The target is a formation energy of −1.7900 eV/atom for ZnGa4CdO8 (F-43m), to within 0.0400 eV/atom. Runs with PBEsol in VASP 6.6.1 at different values of the share of Ga replaced by Al are used to locate it. Only the settings 0, 25, 50, 75 and 100 % were available for the runs.

Starting at 100 %, we obtain −2.6224 eV/atom.

The starting setting was at one end of the range, and the value it produced is too low. This leaves only settings on one side to try. We therefore continue with 75 %, which yields −2.4133 eV/atom.

From a straight line through the latest two values, the target falls at roughly 0 %. Running the nearest setting, 0 %, gives −1.7999 eV/atom.

The result is close enough to the target of −1.7900 eV/atom, and the search stops after three runs.